At what strain along [0001] under uniaxial stress does GeC (R-3m) reach an elastic constant C11 of 374 GPa, to within 1 GPa? Calculations with PBEsol in Quantum ESPRESSO can settle this. Only the following settings are available for the runs: -1.2, 0, +1.2 and +2.4 %.

Starting at 0 %, the run gives 383 GPa. Too high, but a single run doesn't show the trend. A second run at −1.2 % gives 387 GPa.

A straight line through the last two runs reaches the target at about +2.7 %. The nearest available setting is +2.4 %, which gives 374 GPa. That meets the target within the tolerance, and the search ends here.